Which of 13 crystals of three elements has a longitudinal speed of sound of 7.189 km/s, to within 0.200 km/s? The longitudinal speed of sound is obtained candidate by candidate from MACE-MPA-0 calculations in MACE.

The table below lists the mean nearest-neighbour distance of each candidate, taken from earlier calculations.

```
candidate,structure,mean nearest-neighbour distance (Å)
NbAl5C6,C2/m,2.147
MgHgO2,P3m1,2.078
Ca4As2Se,P-6m2,2.822
Ti2NbN3,Immm,2.112
Zn2TeS,R3m,2.439
In2CS,P3m1,2.279
MgGe2B2,Pnnm,2.155
TaW2Mo,P4/mmm,2.770
ZrPtGe,half-Heusler,2.683
Sc2PtIr,P4/mmm,2.813
CdGeN2,I-42d,1.987
B4PN3,Cm,1.634
Re3MoO12,Im-3m,1.891
```

For crystals of three elements, previous results show a lower longitudinal speed of sound in most cases where the mean nearest-neighbour distance is larger. This relation directs the search. For the first candidate, In2CS, the calculation gives 3.488 km/s. This is too low, so a crystal with a smaller mean nearest-neighbour distance is taken next: Re3MoO12, whose mean nearest-neighbour distance is 1.891 Å. It gives 7.466 km/s. By a linear estimate, the target corresponds to a mean nearest-neighbour distance of about 1.918 Å. CdGeN2, whose mean nearest-neighbour distance of 1.987 Å is nearest among the remaining candidates, yields 5.918 km/s. The search ended without a match. The results so far and the rule that guided the search place the wanted crystal at a mean nearest-neighbour distance between 1.891 Å and 1.987 Å, but none of the untried candidates lies in that range. The closest result was that of Re3MoO12, at 7.466 km/s.